**Crystals that contain vanadium selected by their density**

We ask which of 10 crystals that contain vanadium has a density of 4.551 g/cm³, within 0.200 g/cm³. The density is calculated with PBEsol in VASP, one candidate at a time.

The following table gives the mean atomic mass, already available for all candidates.

```
candidate  structure  mean atomic mass (u)
VBiTe4          P2/m                128.39
LiVO3            R-3                 21.18
TaVP2         P4/mmm                 73.46
VW3N5             Cm                 74.72
VMnSbAs         P3m1                 75.64
HfV5CN5         P3m1                 42.94
VCd2Ge        P4/mmm                 87.10
K3VO4          I-42m                 29.03
K2VAgS4         Fddd                 45.66
Y2VAsO8        I-4m2                 35.97
```

Within crystals that contain vanadium, earlier results link a higher mean atomic mass to a higher density in most cases, which offers a guide for the search.

Starting with LiVO3, we obtain a density of 3.659 g/cm³. This is too low, so a crystal with a higher mean atomic mass is chosen next: K3VO4, with a mean atomic mass of 29.03 u. It gives 2.421 g/cm³. The value for K3VO4 went away from the target rather than toward it. Clearly the mean atomic mass is not the whole story, and the search continues. Being below the target, this result leads us to HfV5CN5, which has a higher mean atomic mass of 42.94 u. The calculation returns 7.893 g/cm³. The last two results, joined by a straight line, point to a mean atomic mass of about 34.44 u. We take Y2VAsO8, whose mean atomic mass of 35.97 u is closest, and obtain 4.551 g/cm³. The search thus ends with this crystal, which matches the target of 4.551 g/cm³ within the tolerance. In total it took four runs.